The electron affinity should be 2.6 eV, within 0.1 eV. Candidates: 12 films with (001) faces that contain selenium, calculated in turn with PBE in GPAW.

Each candidate's mean nearest-neighbour distance is already known from earlier calculations, as listed below.

```
candidate      crystal structure                     film  mean nearest-neighbour distance (Å)
Mg2TeSe(001)                   –  12 Å, Se at the surface                                 2.72
ZrGeSeO3(001)                  –  11 Å, Se at the surface                                 1.96
Ge5Se2O8(001)                  –   9 Å, Se at the surface                                 1.84
BaSe(001)              rock salt                   13.3 Å                                 3.28
CsBSe3(001)               P2_1/c                   12.2 Å                                 2.37
PbSe(001)              rock salt                   12.4 Å                                 2.88
Bi2Se3(001)                 Pnma                   11.4 Å                                 2.74
Na3PSe4(001)             P-42_1c                   11.2 Å                                 2.52
CaSe(001)              rock salt                   14.9 Å                                 2.95
KNaSe(001)                  Pnma                    8.8 Å                                 2.97
Si5Se2O8(001)                  –   9 Å, Se at the surface                                 1.70
Ti3Se2O4(001)                  –   7 Å, Se at the surface                                 2.05
```

Earlier results for films with (001) faces that contain selenium show that those with a larger mean nearest-neighbour distance mostly have a smaller electron affinity. This guides the choice of the next candidate.

ZrGeSeO3(001) is calculated first and gives 4.5 eV.

To bring the value down, PbSe(001) is chosen for its larger mean nearest-neighbour distance (2.88 Å). Result: 3.5 eV.

The result is too high. Moving to a larger mean nearest-neighbour distance, KNaSe(001) at 2.97 Å gives 1.6 eV.

To bring the value up, CaSe(001) is chosen for its smaller mean nearest-neighbour distance (2.95 Å). Result: 2.6 eV.

This crystal is the one that was looked for, and the search ends.